At which thickness of a film with (110) faces does the density of states near the Fermi level of AlNi (CsCl type) reach 0.72 states/eV per atom, within 0.01 states/eV per atom? Calculations with PBE in VASP 6.6.1 answer this. Settings other than 4.1, 10.2, 16.4 and 22.5 Å are not available.

First run: 22.5 Å, with 0.45 states/eV per atom. The first run sat at one end of the settings and fell short of the target. Only one side is left to search, so 10.2 Å comes next, with 0.49 states/eV per atom.

Not far enough yet. Continuing to 4.1 Å gives 0.72 states/eV per atom. The target 0.72 states/eV per atom is met within the tolerance, which ends the search after three runs.